### Strain along [110] under uniaxial stress needed for a given minimum direct gap in Sr3Hf2O7 (I4/mmm)

Runs with PBE in VASP are used to find the strain along [110] under uniaxial stress at which Sr3Hf2O7 (I4/mmm) reaches a minimum direct gap of 3.922 eV. A deviation of up to 0.002 eV is accepted. The runs are limited to -2.4, -1.2, 0, +1.2 and +2.4 %.

A run at 0 % comes first. It gives 3.892 eV.

This is too low. One run does not show which way to go. A second run at -2.4 % gives 3.929 eV.

Between -2.4 % and 0 %, the value must pass the target. A run at -1.2 % gives 3.918 eV.

The target of 3.922 eV lies between the results for -2.4 % and -1.2 %. Neither result is within the tolerance. The closer one is -1.2 %, with 3.918 eV. A straight line between the two results reaches the target at about -1.6 %.